Goal: the pressure at which the mean nearest-neighbour distance of SiO2 (Fd-3m) reaches 1.624 Å, within 0.001 Å. Calculations with Tersoff in LAMMPS answer this. Calculations can be run at 0, 1.5, 3 and 4.5 GPa and at no other settings.

The first run, at 0 GPa, gives 1.644 Å.

It is known that pressure usually brings the atoms closer together. With the value too high, the next setting is 3 GPa, and it gives 1.630 Å.

A straight line through the last two results meets the target at about 4.3 GPa, so we run at the nearest available setting, 4.5 GPa, and get 1.624 Å.

The run at 4.5 GPa gives 1.624 Å, which meets the target. The search ends after three runs.